**Candidates among point defects in crystals that contain silicon for a wanted maximum gap near the Fermi level**

Here is how I searched 13 point defects in crystals that contain silicon for a maximum gap near the Fermi level of 0.53 eV, within 0.08 eV. The runs used r2SCAN in GPAW, one candidate at a time. Here is the distance to the site's neighbours of each candidate from earlier calculations.

| candidate | crystal structure | defect | mean distance to neighbours (Å) |
|---|---|---|---|
| SiGe2 | Pm | As-doped, cell of 24 atoms | 2.47 |
| Si3Ge5 | P3m1 | 3.33% Sb | 2.61 |
| SiC | wurtzite | As-doped, cell of 36 atoms | 2.22 |
| Si7Ge | Pm | 3.57% P | 2.35 |
| Si7Sn | P-43m | In-doped, cell of 32 atoms | 2.56 |
| Si5GeN8 | Cc | Ce-doped, cell of 28 atoms | 2.17 |
| Si4PbC5 | I-4 | 5% N | 1.96 |
| Si3Ge2 | R-3m | Sb-doped, cell of 30 atoms | 2.60 |
| Si3Ge3N8 | R-3m | S-doped, cell of 28 atoms | 2.22 |
| Ru4Si3Ge | R3 | As-doped, cell of 32 atoms | 2.76 |
| Si5Ge2 | Imm2 | C-doped, cell of 28 atoms | 2.01 |
| Si4Ge3 | Cm | 6.25% P | 2.40 |
| ZrSiC2 | R3m | Al-doped, cell of 28 atoms | 2.11 |

Earlier results for point defects in crystals that contain silicon show that those with a larger distance to the site's neighbours mostly have a smaller maximum gap near the Fermi level. I used that to pick the next candidate. The first candidate was Si4PbC5 with 5% N. Its maximum gap near the Fermi level came out at 2.33 eV. The value was too high, so the next candidate needed a larger distance to the site's neighbours. In-doped Si7Sn has 2.56 Å. Its result was 0.28 eV. A linear estimate from the last two results points to a distance to the site's neighbours near 2.49 Å. The closest remaining candidate is As-doped SiGe2 (2.47 Å). The result was 0.51 eV. This one fits, so I stopped here.